Here the question is which of 13 crystals that contain oxygen reaches a refractive index of 1.994, within 0.030. We answer it by calculating one candidate after another with PBE in VASP 6.6.1.

For each candidate, earlier calculations already provide the minimum direct gap. The following table summarises these values.

| candidate | structure | minimum direct gap (eV) |
|---|---|---|
| SrHfO3 | cubic perovskite | 4.1 |
| AgBiO2 | P6_3/mmc | 1.7 |
| YScAl2O6 | P-3m1 | 4.1 |
| ScAl2GaO6 | P-3m1 | 3.2 |
| RbClO3 | R3m | 5.4 |
| Ba2H3NO6 | P-62m | 2.8 |
| MgBe3O4 | Cm | 5.5 |
| SiGe3O8 | C2 | 3.6 |
| LaTaGe2O8 | I-4m2 | 3.0 |
| TiZnO3 | R-3 | 3.0 |
| Sr3CaPtO6 | R-3c | 2.3 |
| CaTiO3 | cubic perovskite | 2.3 |
| TiSiO4 | P-42_1m | 1.6 |

Among crystals that contain oxygen, a larger minimum direct gap mostly goes with a lower refractive index, as earlier results show. The search uses this to pick candidates. A calculation for TiSiO4, the first candidate, yields 2.427. Since the value is too high, the search moves to ScAl2GaO6, whose minimum direct gap is larger at 3.2 eV. Its result is 1.990. With this result, the search has found the crystal it looks for.